For WGe2 (I4/mmm), the shear strain between [100] and [001] required for a mean nearest-neighbour distance of 2.6560 Å within 0.0010 Å is located by successive PBEsol runs in VASP. Calculations are available only at the following settings: 0, +1.5, +3 and +4.5 %.

The search starts at +3 %, giving 2.6680 Å. This is above the target. A second run at 0 % establishes the direction and gives 2.6769 Å. The last step moved away from the target. The next run, on the other side, at +4.5 %, gives 2.6564 Å. The target of 2.6560 Å is thus reached within tolerance after three runs.